Calculations with EAM in LAMMPS determine the biaxial strain in the (0001) plane at which the density of TaNi6W (P-6m2) comes to 12.88 g/cm³, within 0.02 g/cm³. Runs are available only at -2.4, -1.6, -0.8 and 0 %.

The first run, at 0 %, gives 12.62 g/cm³. It is known that stretching a crystal usually lowers its density. The value so far being too low, −0.8 % was chosen next and gave 12.75 g/cm³.

A linear estimate points to roughly −1.60 %, so the next run is at the nearest setting, −1.6 %. It gives 12.89 g/cm³. This is within the tolerance. The search ends after three runs.